### Screening crystals that contain germanium for a chosen maximum zone-centre phonon frequency without LO shift

Which of 10 crystals that contain germanium has a maximum zone-centre phonon frequency without LO shift of 1006.86 cm⁻¹, within 20.00 cm⁻¹? The search answers this by calculating one candidate at a time with PET-OMat-S in UPET. Previous calculations provide the mean nearest-neighbour distance of all candidates. The table below lists them.

```
candidate          mean nearest-neighbour distance (Å)
Si5GeC6 (P31m)                                   1.901
Ti2W2Si3Ge (Pm)                                  2.585
NiRuSiGe (P2_1/m)                                2.382
CoNi3Si3Ge (Pm)                                  2.299
Si5GeN8 (I-4)                                    1.758
V2Si3Ge (C2)                                     2.493
Co4Si3Ge (Pm)                                    2.295
GeO2 (C222_1)                                    1.752
Ge8Se5S3 (C2/m)                                  2.766
SiGeO4 (P2_1)                                    1.673
```

The choice of candidates is guided by earlier results. For crystals that contain germanium, those with a larger mean nearest-neighbour distance mostly have a lower maximum zone-centre phonon frequency without LO shift.

1. The first candidate is Ge8Se5S3. Its maximum zone-centre phonon frequency without LO shift comes out as 180.55 cm⁻¹.
2. Too low a value calls for a smaller mean nearest-neighbour distance. The next candidate is Si5GeN8, at 1.758 Å. The result is 920.75 cm⁻¹.
3. The result is too low. So the search turns to a smaller mean nearest-neighbour distance. The choice is SiGeO4, at 1.673 Å. Its result is 1135.46 cm⁻¹.
4. A straight line through the last two results puts the target at a mean nearest-neighbour distance of about 1.724 Å. Among the remaining candidates, GeO2 comes nearest, at 1.752 Å. It gives 1007.78 cm⁻¹.

This is within the tolerance. This crystal is the one sought.